Which of 12 crystals of four elements has a minimum direct gap of 2.028 eV, within 0.100 eV? I worked through them one at a time with LDA calculations in GPAW 26.7.0. The structures were relaxed beforehand with PBEsol, not with the method used for these values. For each candidate I already had the mean atomic mass, shown in this table.

```
candidate,mean atomic mass (u)
RbYSO (Pmm2),55.61
MgZnTeSe (Pmm2),74.06
ZrTiSn2O6 (Pmm2),47.25
Na2TaNbO6 (Pmm2),41.58
YScAl2O6 (Imm2),28.38
Sn2Pb3Te4Se (Cm),144.84
Cs2RbKS6 (Cm),58.27
Mn2CuAsSe4 (Cm),70.53
Mg2TiSiO6 (R3),22.06
Ba2TiSnO6 (P4/mmm),53.72
CsLiTa2O6 (Fm-3m),59.77
TiSnPb2S6 (Amm2),77.33
```

In earlier results for crystals of four elements, the ones with a higher mean atomic mass mostly had a smaller minimum direct gap, which is what I used here.

The first candidate is Mg2TiSiO6, and its minimum direct gap comes out as 3.487 eV. With the value too high, the next candidate is CsLiTa2O6, with a higher mean atomic mass (59.77 u). It yields 2.003 eV. So this crystal is the answer, after two runs.